# The band gap of La4Ti3O12 (R-3) as a function of biaxial strain in the (0001) plane

For La4Ti3O12 (R-3) I wanted the biaxial strain in the (0001) plane at which the band gap reaches 3.074 eV, within 0.007 eV. I searched for it with PBEsol calculations in VASP. Runs can be done at -2.25, -1.5, -0.75 and 0 % and at no other setting.

I started at 0 %, which gave 2.953 eV. The first run, made at the limit of the available settings, produced a value that was too low. All remaining candidates therefore lay on one side of it, and of these I took -0.75 %, which gave 3.020 eV. A straight line through the last two runs reaches the target at about -1.35 %. The nearest setting available is -1.5 %, and it gave 3.076 eV. Since this lies within the tolerance, no further runs were needed. The search took three runs in total.